For Ga3InSeS3 (P3m1), the share of In replaced by Al is sought at which the effective hole mass amounts to 0.38 mₑ, with a tolerance of 0.01 mₑ. Calculations with PBE+D3(BJ) in VASP serve to find it. The settings open to calculation are restricted to 0, 33.3, 66.7 and 100 %.

A value of 0.40 mₑ results from the first run, at 66.7 %. This exceeds the target, but one run alone does not reveal how the value responds to the setting. A second run at 100 % gives 0.43 mₑ.

A straight line drawn through the last two points meets the target at about 44 %. The next run is carried out at the nearest available setting, 33.3 %, with the result 0.38 mₑ. The deviation from the target of 0.38 mₑ is within the tolerance, so the search stops here, after three runs in all.

All runs described in the preceding paragraphs are collected in the following table, in the order in which they were performed.

```
share replaced (%)  hole mass (mₑ)
66.7                          0.40
100                           0.43
33.3                          0.38
```